### On the ionisation energy of films that contain selenium and the search for a target value

Among 10 films that contain selenium, we seek one with an ionisation energy of 5.3 eV within 0.1 eV. The ionisation energy is calculated for one candidate at a time with PBE in GPAW. The following table gives the mean nearest-neighbour distance of the candidates, taken from previous calculations.

| candidate | crystal structure | film | mean nearest-neighbour distance (Å) |
|---|---|---|---|
| InAgSe2(110) | I-42d | 4.4 Å | 2.56 |
| BaAg2SnSe4(010) | I222 | 7.7 Å | 2.64 |
| CdSe(10-10) | wurtzite | 7.6 Å | 2.60 |
| GeSnTeSe(11-20) | R3m | 4.2 Å | 2.70 |
| Pb2SeS(100) | Pmmn | 4.3 Å | 2.75 |
| AlAgSeS(010) | Cc | 4.2 Å | 2.35 |
| GeSn2Te2Se(11-20) | P3m1 | 6.5 Å | 2.74 |
| NaBiTeSe(11-20) | R3m | 4.4 Å | 2.78 |
| Mg2Cd3Te4Se(010) | Cm | 9.2 Å | 2.72 |
| ZnSe(11-20) | wurtzite | 10.1 Å | 2.44 |

Within films that contain selenium, a larger mean nearest-neighbour distance has mostly been found together with a lower ionisation energy in previous results, and this observation informs which candidate is examined next.

For the first candidate, ZnSe(11-20), the calculation yields 5.8 eV. The result being too high, the search proceeds to BaAg2SnSe4(010), whose mean nearest-neighbour distance of 2.64 Å is larger. It returns 5.6 eV. This result is too high, so a crystal with a larger mean nearest-neighbour distance is chosen next: GeSn2Te2Se(11-20), with a mean nearest-neighbour distance of 2.74 Å. It gives 4.7 eV. A linear estimate places the target at a mean nearest-neighbour distance of about 2.67 Å. Among the candidates still available, GeSnTeSe(11-20) (2.70 Å) lies nearest and returns 4.9 eV. We report a negative outcome for this search. The available results, together with the rule used to guide it, place the mean nearest-neighbour distance of the wanted crystal between 2.64 Å and 2.70 Å. No candidate that remains untested falls in this window. Among the crystals evaluated, BaAg2SnSe4(010) came closest, with 5.6 eV.